Goal: a transverse strain of 0.76 % for As (R-3m), within 0.08 %, by choice of strain along [1-100] under uniaxial stress. The runs are done with vdW-DF3-opt2 in Quantum ESPRESSO. Only the settings -2, -1, +1 and +2 % are available for runs.

The search begins at +1 %, with a result of -0.42 %. It is known that a crystal that is stretched in one direction usually shrinks across it. The value so far is too low, so the next run uses -2 %, with a result of 0.77 %.

This falls within the tolerance. The search is complete after two runs. For exactly 0.76 %, interpolation between the runs gives a setting of about -1.97 %.